At which strain along [110] under uniaxial stress does the band gap of CuBSe2 (I-42d) reach 1.54 eV, within 0.01 eV? To answer this, calculations with MS-PBEl in VASP are run at several settings. A run is possible at each of -3, -1.5, 0, +1.5 and +3 %, and these are the only settings we can use.

The search opens with a run at -3 %, and the result is 1.80 eV. The first run already used a setting at one end of the available range, and its value came out too high. Only settings on one side of it are therefore left to try, so the search moves on to 0 %, which gives 1.69 eV.

Drawing a straight line through the two latest results, we expect the target near +4.1 %. We therefore run at +3 %, the closest setting available, and obtain 1.54 eV. That is within the tolerance around the target of 1.54 eV, which brings the search to an end.